This entry seeks a crystal with a transverse speed of sound of 8.371 km/s, within 0.090 km/s, among 10 crystals with the rock-salt structure that contain carbon. Each candidate is calculated in turn with PET-OMAD-S, using UPET 0.3.1.

Each candidate's mean atomic mass, known beforehand, is given in the table below.

```
candidate  mean atomic mass (u)
SnC                          65
NbC                          52
TaC                          96
VC                           31
InC                          63
TiC                          30
HfC                          95
SiC                          20
ZrC                          52
GeC                          42
```

For crystals with the rock-salt structure that contain carbon, earlier calculations indicate that the transverse speed of sound is mostly lower where the mean atomic mass is higher. The selection of candidates follows this trend.

The first calculation, for VC, yields 5.441 km/s.

With the result below the target, SiC follows, having a mean atomic mass of 20 u, which is lower. Its result is 8.365 km/s.

This crystal meets the target within the tolerance and is the one sought, found after two runs.